The question is at which pressure the lattice parameter c of Mg2IBr3 (P3m1) reaches 12.13 Å, within 0.03 Å. Calculations with PBE+D3(BJ) in VASP 6.6.1 answer it. Each run must use one of the settings 0, 1, 2 and 3 GPa.

The first run, at 0 GPa, gives 12.78 Å.

It is known that pressure usually shortens the lattice parameters. The value reached so far is too high. The next run therefore uses 2 GPa. Its result is 12.20 Å.

The value moved toward the target without reaching it. The next setting is 3 GPa. It yields 12.04 Å.

The settings 2 GPa and 3 GPa are neighbours among those available. The target of 12.13 Å lies between their results. Neither result is within the tolerance. The closer of the two is 2 GPa, with 12.20 Å. A straight line between the two results reaches the target at about 2.4 GPa.